# The volume per atom of LuGa5Co (P4/mmm) as a function of strain along [001] under uniaxial stress

Using the unnamed code with PBE, we search for the strain along [001] under uniaxial stress giving LuGa5Co (P4/mmm) a volume per atom of 16.90 Å³, within 0.01 Å³. Any run has to use one of -3, -2, -1 and 0 %.

At 0 %, the first result is 16.94 Å³. The value so far is too high. Since stretching a crystal usually gives it more volume, the next run uses -2 %, which gives 16.79 Å³.

The linear estimate from the last two runs is about -0.5 %. At -1 %, the nearest setting available, the result is 16.87 Å³. Closest to 16.90 Å³ is -1 %, with 16.87 Å³, but it still lies outside the tolerance, as does its neighbour in the pair -1 % and 0 %. The target lies between their results. Drawing a straight line between them, it would be met at about -0.6 %.